# The volume per atom of crystals of space group P-6m2 and a search for a chosen value

This search asks which of 12 crystals of space group P-6m2 reaches a volume per atom of 18.10 Å³, within 0.30 Å³. We use r2SCAN+D3(BJ) in the unnamed code and calculate one candidate at a time.

The table below gives the known mean atomic mass of each candidate.

| candidate | mean atomic mass (u) |
|---|---|
| HfMoS4 | 67 |
| YAl2B3N6 | 22 |
| In2CdGeO6 | 51 |
| NbWS4 | 67 |
| WMoSe4 | 99 |
| TiSiO4 | 23 |
| ZnGeN2 | 42 |
| HfGaP2F | 66 |
| ScAl2B3N6 | 18 |
| InBAsN | 54 |
| InCuAu2 | 143 |
| TaMo3S8 | 60 |

Our choice was guided by earlier results for crystals of space group P-6m2, which show that those with a higher mean atomic mass mostly also have a larger volume per atom. First we calculate HfGaP2F, which gives 18.66 Å³. That is too high. The next candidate should have a lower mean atomic mass, so we choose TaMo3S8, with 60 u, and obtain 18.26 Å³. With this result the crystal meets the requirement, and the search stops.